KNaMgF4 (I4mm): vary biaxial strain in the (001) plane until the volume per atom is 13.507 Å³ (tolerance 0.030 Å³). Calculated with PBEsol using GPAW. Runs are available only at -3.6, -2.4, -1.2 and 0 %.

Start at 0 %. Result: 13.746 Å³. Value so far is too high. Since stretching a crystal usually gives it more volume, the next setting is -2.4 %, which gives 13.296 Å³. From a linear fit to the last two runs, target near -1.3 %. Closest setting -1.2 % gives 13.519 Å³. The result is close enough to 13.507 Å³. Search ends.